We have 11 crystals that contain lead and want one whose formation energy is 0.231 eV/atom, give or take 0.030 eV/atom. The formation energy is calculated with UPET at the PET-OMat-S level, one crystal at a time.

The table below lists the mean nearest-neighbour distance of each candidate, taken from earlier calculations.

```
candidate    structure  mean nearest-neighbour distance (Å)
WPb3S6           Fm-3m                                2.645
Ge3Pb             P3m1                                2.595
K2SnPbCl6       P4/mmm                                3.032
LaCoPb2           Cmcm                                2.770
Ge2Pb5C3          Imm2                                2.426
Zn4PbS5         I4/mmm                                2.479
Ge2Pb            P-6m2                                2.603
Sn2Pb6Se5S3         Pm                                2.945
TiMnZnPb          Pmm2                                2.722
PbBi3               Cm                                3.119
Hg2Pb3Se2S3        R3m                                2.928
```

Among crystals that contain lead, a larger mean nearest-neighbour distance has mostly gone with a lower formation energy in earlier results, and this helps us decide what to try next.

We begin with K2SnPbCl6, which gives a formation energy of -1.556 eV/atom.

We are below the target, so we go to Ge2Pb5C3, whose mean nearest-neighbour distance is smaller at 2.426 Å. This gives 1.048 eV/atom.

If we draw a straight line through the last two results, the target falls at a mean nearest-neighbour distance of roughly 2.616 Å. The closest remaining candidate is Ge2Pb (2.603 Å), which gives 0.215 eV/atom.

This lies within the tolerance, so we have found our crystal after three runs.